## Searching crystals that contain niobium for a given formation energy

We look among 12 crystals that contain niobium for one whose formation energy is -0.8809 eV/atom, to within 0.0300 eV/atom. Each candidate is calculated separately with PBE+D3(BJ) in VASP.

For every candidate, the volume per atom is available from earlier calculations. They are listed below.

| candidate | structure | volume per atom (Å³) |
|---|---|---|
| NbSn2SeS5 | P3m1 | 21.6 |
| Nb2SnS6 | C2/m | 19.6 |
| TaNbO4 | Cm | 12.4 |
| TaNbSeS3 | Pm | 19.5 |
| Nb2CS2 | P-3m1 | 15.4 |
| Nb2Bi2Te3Se5 | Pm | 27.7 |
| NbPtSe4 | C2/m | 21.3 |
| YNbTe2Se2 | P-6m2 | 26.1 |
| NbVW2SeS7 | Pm | 17.7 |
| NbTe2 | CdI2 type | 25.0 |
| NbPtSe2S2 | P2/m | 20.4 |
| NbMo3Se4S4 | P3m1 | 18.8 |

The choice is guided by earlier results for crystals that contain niobium, in which a larger volume per atom mostly meant a higher formation energy.

1. We start with TaNbSeS3, which gives -1.0788 eV/atom.
2. The result is below the target, so we move to a larger volume per atom. NbPtSe4 has 21.3 Å³ and gives -0.4450 eV/atom.
3. The last two results, on a straight line, point to a volume per atom of about 20.1 Å³. NbPtSe2S2 is closest with 20.4 Å³ and gives -0.5435 eV/atom.
4. Since that is too high, we pick a crystal with a smaller volume per atom, namely Nb2SnS6 at 19.6 Å³. It gives -0.8568 eV/atom.

This crystal meets the condition, and the search ends here.